Finding the pressure that gives CdCuPb2O4 (P4/mmm) the wanted mean nearest-neighbour distance

Question: which pressure brings the mean nearest-neighbour distance of CdCuPb2O4 (P4/mmm) to 2.0961 Å, within 0.0010 Å? We use PBE calculations in the unnamed plane-wave code to find out. Pick the setting from this list: 0, 1.5, 3 and 6 GPa. Other values cannot be run.

At 1.5 GPa, the first run gives 2.1159 Å. The value so far is too high. Since pressure usually brings the atoms closer together, we move to 3 GPa. It gives 2.1084 Å. A straight line through the last two runs reaches the target at about 5.5 GPa. The nearest available setting is 6 GPa. It gives 2.0957 Å. The run at 6 GPa gives 2.0957 Å. This is within the tolerance, so the search ends after three runs.